### Selecting among crystals of three elements by their longitudinal speed of sound

The question here is which of 14 crystals of three elements has a longitudinal speed of sound of 7.075 km/s to within 0.200 km/s. We calculate the longitudinal speed of sound candidate by candidate with SevenNet-0, using SevenNet. Earlier calculations give the mean nearest-neighbour distance for every candidate, as summarised in the following table.

```
candidate         structure  mean nearest-neighbour distance (Å)
InAg2Ge              P4/mmm                                 3.04
AlInO3                  R32                                 1.99
CsTlF3     cubic perovskite                                 2.60
Cu2AgRu                P3m1                                 2.59
LiNi6P4               P-6m2                                 2.29
CoNi2Cu                Pmm2                                 2.45
Ta4NbC5                R-3m                                 2.24
ZrSi2C3              P6_3mc                                 1.93
ZrWN2                  P3m1                                 2.22
BaTiTe3            P6_3/mmc                                 3.01
Mg5SnO6                C2/m                                 2.13
HfNbO4                   Pc                                 2.09
CaZnO2             I4_1/amd                                 2.11
TiWN                   P3m1                                 2.08
```

Among crystals of three elements, a larger mean nearest-neighbour distance has mostly gone together with a lower longitudinal speed of sound in earlier results. This trend guides which candidate we try next.

First in line is LiNi6P4. Its longitudinal speed of sound is 5.992 km/s. To bring the result up, we pick a crystal with a smaller mean nearest-neighbour distance, namely HfNbO4 (2.09 Å), and obtain 5.794 km/s. Against expectation, the value for HfNbO4 moved away from the target, so the mean nearest-neighbour distance is only part of the picture. We continue nonetheless. Since the value is too low, the next candidate should have a smaller mean nearest-neighbour distance. We chose ZrSi2C3, with 1.93 Å, and found 8.315 km/s. Drawing a straight line through the last two points, we expect the target at a mean nearest-neighbour distance of roughly 2.01 Å. AlInO3, at 1.99 Å, is the nearest of those remaining and gives 6.948 km/s. That result lies within the tolerance, which makes this crystal the one sought. The search took four runs in total.